Our goal was a mean nearest-neighbour distance of 2.002 Å, within 0.001 Å, for GeSn3O8 (Immm). The question was which strain along [010] under uniaxial stress gave this, and we found out by calculation with PBE in Quantum ESPRESSO 7.5. We could only run calculations at -1.5, -0.75, 0, +0.75 and +1.5 %, so we limited the search to these settings.

Our first run was at 0 %. It gave 1.991 Å. We were too low at this stage. Since stretching a crystal usually moves its atoms apart, we moved to +0.75 %, on the side that should correct this. That run gave 1.996 Å. The last two runs defined a straight line, which met the target at about +1.65 %. We chose +1.5 % as the nearest setting, and it gave 2.001 Å. This was within the tolerance, so the search stopped here.

For reference, every run from the steps above is collected here in the order it was carried out.

<table>
<tr><th>strain (%)</th><th>mean nearest-neighbour distance (Å)</th></tr>
<tr><td>0</td><td>1.991</td></tr>
<tr><td>0.75</td><td>1.996</td></tr>
<tr><td>1.5</td><td>2.001</td></tr>
</table>